**The biaxial strain in the (010) plane at which InTlTeSe (Ima2) reaches a given density**

Question: at which biaxial strain in the (010) plane does the density of InTlTeSe (Ima2) reach 7.234 g/cm³, within 0.020 g/cm³? Calculations with PET-OMAD-S in UPET 0.3.1 answer it. Runs can be made only at -2, -1, 0, +1 and +2 %. Settings in between cannot be run.

The search begins at 0 %, with a result of 7.400 g/cm³. Because stretching a crystal usually lowers its density and the current value is too high, the next setting to try is +2 %. This yields 7.238 g/cm³. This meets the target: +2 %, with 7.238 g/cm³. It took two runs.